Electron affinity as a selection criterion for films that contain zinc

The aim is to identify which of 11 films that contain zinc has an electron affinity of 2.62 eV within 0.07 eV. Candidates are calculated one after another with PBE in GPAW. The geometries are those obtained from an earlier relaxation with PBEsol. Earlier calculations provide the band gap for each candidate. These values are collected below.

```
candidate	crystal structure	film	band gap (eV)
Mg2Zn2Te3S(010)	Cm	4.3 Å	3.0
Zn3Te2S(10-10)	–	11 Å, S at the surface	1.4
ZnCdTe2(110)	I-42d	8.9 Å	1.7
ZnGaPS(11-20)	R3m	5.7 Å	1.2
ZnSe(10-10)	wurtzite	10.4 Å	1.8
Zn2AsI(11-20)	P3m1	8.3 Å	1.6
MgZn2Te3(11-20)	P3m1	6.5 Å	1.8
Mg2ZnSnO4(110)	–	8 Å, Sn at the surface	1.9
Zn3Te2O(10-10)	–	11 Å, O at the surface	0.7
MgZn3O4(11-20)	P3m1	6.5 Å	1.8
Zn2TeS(11-20)	P3m1	4.0 Å	3.2
```

The choice of candidates is guided by earlier results for films that contain zinc, in which a larger band gap mostly goes with a smaller electron affinity.

1. The search starts with MgZn2Te3(11-20), which gives 3.53 eV.
2. This result is above the target, so a crystal with a larger band gap is taken next: Mg2Zn2Te3S(010), whose band gap is 3.0 eV. It gives 2.80 eV.
3. A larger band gap is sought in the next candidate because the last result lies above the target. This leads to Zn2TeS(11-20), with 3.2 eV, which gives 2.59 eV.

The target is thereby met within the tolerance, and this crystal is taken as the one looked for.